This memo records a search for the biaxial strain in the (001) plane at which GaInP2 (P-4m2) has a longitudinal speed of sound of 5.384 km/s, within 0.010 km/s, using PBEsol in Quantum ESPRESSO. The accessible settings are limited to -1.5, 0, +1.5 and +3 %.

Run 1 at 0 %: 5.342 km/s.

Too low. To establish the direction, the next run is at -1.5 %, which gives 5.412 km/s. The results for the adjacent settings -1.5 % and 0 % enclose 5.384 km/s, yet each lies outside the tolerance. The closest result belongs to -1.5 % and amounts to 5.412 km/s. Joining the two results by a straight line gives an estimate of about -0.9 % for the target.